**Which of the crystals that contain cadmium has the Young's modulus we are after?**

This example shows how to search 12 crystals that contain cadmium for a Young's modulus of 99.55 GPa, to within 3.00 GPa, by calculating the Young's modulus of one candidate at a time with SevenNet-0 in SevenNet.

Here is the volume per atom of each candidate, as found in earlier calculations.

```
candidate       structure  volume per atom (Å³)
Cd6TeSeS4            P3m1                  28.4
MgCd3SiSnO8           R3m                  12.7
ZnCd2TeSe2           Imm2                  29.8
Mg3Zn2CdO6             Cm                  13.0
Zn3Cd3Se2S4          P3m1                  24.3
Mg3CdTe2S2           Cmm2                  28.8
Cd3Br3ClF2           Fmm2                  30.6
Be3CdTe2S2           Cmm2                  21.2
Zn3Cd6HgTe8Se2         C2                  33.0
MgCd2CoO4            P3m1                  14.5
Mn6GaCdC2          P4/mmm                  11.8
Mg4CdO5              Immm                  10.5
```

Earlier results for crystals that contain cadmium show that those with a larger volume per atom mostly have a lower Young's modulus. We use this to guide our choice.

The first candidate is MgCd2CoO4. Its Young's modulus comes out as 61.96 GPa. That is too low, so we pick a crystal with a smaller volume per atom: Mg4CdO5, whose volume per atom is 10.5 Å³. It gives 185.17 GPa. A linear estimate from the last two results suggests a volume per atom of about 13.3 Å³. Among those left, Mg3Zn2CdO6 is nearest at 13.0 Å³. Its result is 101.44 GPa. That is close enough to the target of 99.55 GPa, so the search ends with this crystal.